Among 10 crystals of space group P6_3/mmc, find one with a volume per atom of 15.890 Å³ (tolerance 0.300 Å³). Calculations: RPBE in SIESTA 5.4.2, one candidate per run.

Known mean atomic mass of each candidate:

| candidate | mean atomic mass (u) |
|---|---|
| TaMn2 | 97 |
| TiMoN2 | 43 |
| TiP | 39 |
| TiC | 30 |
| ZrP | 61 |
| HfP | 105 |
| RbBa3 | 124 |
| NiSi | 43 |
| Sn2SN2 | 59 |
| Ti2CS | 35 |

The choice uses a trend from earlier results for crystals of space group P6_3/mmc: where the mean atomic mass is higher, the volume per atom is mostly larger too. TiC goes first and gives a volume per atom of 12.374 Å³. Too low. A higher mean atomic mass should help, so the next candidate is TiP, with a mean atomic mass of 39 u. It gives 15.901 Å³. It matches 15.890 Å³, which ends the search after two runs.